Which of 11 crystals that contain potassium has a band gap of 2.50 eV, within 0.20 eV? The band gap is calculated with LDA in VASP 6.6.1, one candidate at a time. Structures were not relaxed with the method used here but earlier, with r2SCAN. Known in advance is the mean atomic mass of each candidate, as listed here:

| candidate | structure | mean atomic mass (u) |
|---|---|---|
| KInBr2 | P-3m1 | 78 |
| KCSN | Pbcm | 24 |
| KLiSn4I10 | I422 | 112 |
| KNb2BiO6 | I-42m | 53 |
| K2La2Si3O10 | I4/mmm | 35 |
| KNa3Te2O6 | P-3 | 38 |
| K3Mg2CdF9 | P-3m1 | 30 |
| KInP2S7 | C2 | 40 |
| K2BiSbO4 | C2 | 59 |
| K4CdP2 | R-3m | 47 |
| KLiBi2O6 | R3m | 56 |

In earlier results for crystals that contain potassium, crystals with a higher mean atomic mass mostly show a smaller band gap. That is the rule used here to select candidates.

The search begins with K3Mg2CdF9, whose band gap is 5.21 eV. Too high. A higher mean atomic mass is needed, so KInBr2 (78 u) is next, giving 2.50 eV. The search among the candidates therefore ends with this crystal, whose result lies within the tolerance.